Calculations with UPET, using PET-OMat-S, are employed to determine the biaxial strain in the (100) plane at which the strain normal to the plane of In2NiAu (P2/m) equals 1.8 % to within 0.2 %. Calculations are, however, available only at -1.5, -0.75, +0.75 and +1.5 %, so the answer must be drawn from these settings alone.

Starting at +0.75 %, one obtains -0.8 %. Because a crystal that is stretched in a plane usually gets thinner across it, a value that is too low indicates which side of the range to explore. The next run, at -0.75 %, yields 0.9 %. A straight line through the last two runs reaches the target at about -1.54 %. The nearest available setting is -1.5 %, which gives 1.8 %. As this is within the tolerance of the target, the search is complete, having required three runs in all.